Finding a target change in volume per atom among point defects in crystals that contain molybdenum

Question: which of 10 point defects in crystals that contain molybdenum reaches a change in volume per atom of −1.18 %, within 0.10 %? Candidates are taken one by one and calculated with PBE+D3(BJ) in GPAW.

Earlier calculations give the following values of distance to the site's neighbours for the candidates.

```
candidate,crystal structure,defect,mean distance to neighbours (Å)
Mo4SeS7,Pm,7.14% As,2.5171
WMo3S8,P-6m2,"Sb-doped, cell of 48 atoms",2.5132
W3MoTe4Se4,Pmm2,12.5% Bi,2.8655
WMoSe2S2,P-6m2,"Ga-doped, cell of 24 atoms",2.5579
Mo4Te3Se2S3,P3m1,"Bi-doped, cell of 36 atoms",2.8744
W3MoSe4S4,P-6m2,25% P,2.4170
TaWMo2Se8,P-6m2,25% Sb,2.7675
Mo2SeS3,P3m1,8.33% P,2.4178
VWMo2S8,Pmm2,6.25% As,2.5480
TaMoTe2S2,P3m1,25% Bi,2.9734
```

To choose among the candidates, we use what earlier results show for point defects in crystals that contain molybdenum: a larger distance to the site's neighbours mostly comes with a larger change in volume per atom. First calculated: W3MoTe4Se4 with 12.5% Bi, giving 0.26 %. That is above the target, so the next candidate has a smaller distance to the site's neighbours: Ga-doped WMoSe2S2, at 2.5579 Å. It gives 1.77 %. Contrary to the rule of thumb, Ga-doped WMoSe2S2 lands further from the target. The distance to the site's neighbours is clearly not all that counts. We continue. Since the value lies above the target, we take W3MoSe4S4 with 25% P, whose distance to the site's neighbours is smaller at 2.4170 Å. Its result is −2.00 %. A straight line through the last two results puts the target at a distance to the site's neighbours of about 2.4476 Å. Of the crystals left, Mo2SeS3 with 8.33% P comes nearest, at 2.4178 Å, and gives −1.19 %. That matches the target −1.18 % within the tolerance, and the search ends after four runs.